Question: which of the 8 films with (11-20) faces that contain oxygen reaches an electron affinity of 4.48 eV, within 0.09 eV? It is answered by calculating one candidate at a time with PBEsol in SIESTA. All structures come from an earlier relaxation with PBE, a different method. Given data: the band gap of every candidate, taken from earlier calculations.

| candidate | crystal structure | film | band gap (eV) |
|---|---|---|---|
| MgTiO3(11-20) | R-3 | 7.6 Å | 2.7 |
| KBrO3(11-20) | R3m | 15.1 Å | 4.0 |
| MgSiO3(11-20) | R3c | 4.9 Å | 3.2 |
| ZnAlInO4(11-20) | R3m | 4.9 Å | 1.2 |
| MgZrO3(11-20) | R3c | 5.3 Å | 4.3 |
| ScZnInO4(11-20) | R3m | 6.9 Å | 1.8 |
| AlInCdO4(11-20) | R3m | 5.0 Å | 0.8 |
| WO3(11-20) | P6/mmm | 8.7 Å | 0.5 |

Since earlier results for films with (11-20) faces that contain oxygen mostly pair a larger band gap with a smaller electron affinity, this trend directs the search.

For KBrO3(11-20), the first candidate, the calculation gives 2.37 eV. The result lies below the target, so ScZnInO4(11-20), whose band gap is smaller at 1.8 eV, is tried. It gives 3.65 eV. Too low. Next is AlInCdO4(11-20), chosen for its smaller band gap of 0.8 eV, and it gives 4.69 eV. The straight line through the last two points meets the target at a band gap near 1.0 eV. The candidate closest to this is ZnAlInO4(11-20) (1.2 eV): 4.42 eV. This is the crystal that was looked for, so the search ends here.